## Finding a target minimum direct gap among crystals that contain arsenic

The task: among 9 crystals that contain arsenic, find one with a minimum direct gap of 0.59 eV, within 0.03 eV. Each candidate is calculated in turn with PBEsol in Elk. The structures were relaxed beforehand with PBE, a different method. Known beforehand is the mean atomic mass of each candidate:

```
candidate	structure	mean atomic mass (u)
Ga3BAs4	P-43m	64.96
Al4SbAs3	P-43m	56.81
La2AsClF2	P4mm	71.03
Sn3As4	P-43m	93.69
GaAlAs2	R3m	61.64
AlInAs2	P-4m2	72.91
LiMgAs	half-Heusler	35.39
NaBeAs	P6_3/mmc	35.64
Ga4As3P	P-43m	66.83
```

Earlier results for crystals that contain arsenic show a trend. Those with a higher mean atomic mass mostly have a smaller minimum direct gap. This guides the choice.

The first candidate is Ga3BAs4. Its minimum direct gap comes out at 0.50 eV. This falls short. A lower mean atomic mass should help, so GaAlAs2 is tried. Its mean atomic mass is 61.64 u, its result 0.60 eV. Close enough. This is the crystal with a result near 0.59 eV, and no more candidates are needed.